Using PBEsol in the unnamed code, the effective electron mass of 10 crystals of four elements is calculated one at a time until one comes to 0.148 mₑ, within 0.030 mₑ. Here is the band gap of each candidate, as known from earlier calculations:

| candidate | structure | band gap (eV) |
|---|---|---|
| ScAlGa2O6 | P1 | 3.05 |
| LaTaPb2O6 | I4/m | 1.50 |
| Al2GaInSe6 | Cm | 0.49 |
| Li2Ga2Se3S | C2 | 2.29 |
| KCuH2O2 | C2 | 2.30 |
| Ba2LaNbO6 | C2/m | 3.13 |
| Mg2AlAgSe4 | I-42m | 1.73 |
| Hf2SiGeO8 | Cmmm | 1.56 |
| KNaNb2O6 | R3m | 2.22 |
| LuNb4AgO12 | P-1 | 2.29 |

Among crystals of four elements, a larger band gap has mostly gone with a larger effective electron mass in earlier results. That helped decide which candidate to try. First came LaTaPb2O6. Its effective electron mass came out at 0.333 mₑ. That is too high, so the next candidate has a smaller band gap: Al2GaInSe6, with 0.49 eV. It gave 0.153 mₑ. Since that is close enough to 0.148 mₑ, this crystal is the one the search was meant to find, and the search ends after two runs.